Finding a target density among crystals of space group Amm2

The question is which of these 9 crystals of space group Amm2 has a density of 3.5 g/cm³, within 0.3 g/cm³. The density is calculated with PBEsol in VASP, one candidate at a time. Here is the mean atomic mass for all candidates, which was known beforehand.

```json
[
  {"candidate": "LaTiCoAu", "mean atomic mass (u)": 111},
  {"candidate": "Mg2CrSeO8", "mean atomic mass (u)": 26},
  {"candidate": "Fe2CoNi2Pd3", "mean atomic mass (u)": 76},
  {"candidate": "Ca2CuGe", "mean atomic mass (u)": 54},
  {"candidate": "ZrTiGe2", "mean atomic mass (u)": 71},
  {"candidate": "TaCu5RhMo", "mean atomic mass (u)": 87},
  {"candidate": "MgPbO2", "mean atomic mass (u)": 66},
  {"candidate": "In4SbAs2P", "mean atomic mass (u)": 95},
  {"candidate": "Ga2In3BN6", "mean atomic mass (u)": 48}
]
```

Earlier results for crystals of space group Amm2 show that those with a higher mean atomic mass mostly have a higher density. That guides the choice of the next candidate.

First up is LaTiCoAu. Its density comes out at 9.6 g/cm³. The last result lies above the target. Going to a lower mean atomic mass, the choice is Ga2In3BN6 with 48 u, giving 7.3 g/cm³. Too high. The next candidate is Mg2CrSeO8, whose mean atomic mass is lower at 26 u, and it gives 3.5 g/cm³. That matches the target within the tolerance, so the search stops with this crystal.